We want to find, among 12 crystals of three elements, a crystal with a minimum direct gap of 1.0 eV, allowing 0.1 eV either way. The minimum direct gap is calculated one candidate after another with LDA in CP2K 2026.2.

Earlier calculations give the volume per atom of each candidate, as listed in the table below.

\begin{tabular}{lrr}
\hline
candidate & structure & volume per atom (Å³) \\
\hline
ScAl2N3 & I-4m2 & 11.35 \\
GaSbSe3 & Pnma & 25.93 \\
Al2InN3 & Immm & 9.65 \\
Sb4Se3S3 & Pmn2\_1 & 24.68 \\
Ga3B2P5 & R3m & 16.25 \\
PNO & I2\_12\_12\_1 & 12.05 \\
B3AsP2 & P3m1 & 11.94 \\
Ca3PCl3 & Pm-3m & 24.69 \\
Ge2Pb3Te5 & R-3m & 29.35 \\
Zr2TiO6 & P-3m1 & 10.01 \\
SnPbTe2 & R-3m & 31.29 \\
Sb4Se3S3 & Pm & 24.75 \\
\hline
\end{tabular}

Earlier results for crystals of three elements show that volume per atom and minimum direct gap mostly move in opposite directions, so that a larger volume per atom tends to go with a smaller value of minimum direct gap. We use this to guide the choice among the candidates. For SnPbTe2, our first candidate, the result is 0.2 eV. The value lies below the target, so the next candidate should have a smaller volume per atom. We take GaSbSe3, with 25.93 Å³, and obtain 0.8 eV. A straight line through the last two results puts the target at a volume per atom of about 24.14 Å³. Of the candidates left, Sb4Se3S3 (Pmn2_1) comes nearest with 24.68 Å³, and it gives 0.8 eV. Since the result is too low, we choose Ga3B2P5, whose volume per atom of 16.25 Å³ is smaller. The calculation gives 1.0 eV. We have therefore found the crystal we were looking for, after four runs in total.